Search over strain along [100] under uniaxial stress for In4PIO4 (C2/m): the volume per atom should come to 18.92 Å³ within 0.01 Å³. Calculations: r2SCAN, the unnamed code. The available settings are 0, +1, +2 and +3 %, and no runs can be made at other values.

Starting at +1 %, the result is 18.98 Å³.

The last result is too high, and stretching a crystal usually gives it more volume. The next run therefore uses 0 % and gives 18.92 Å³. This is within the tolerance, so the search ends.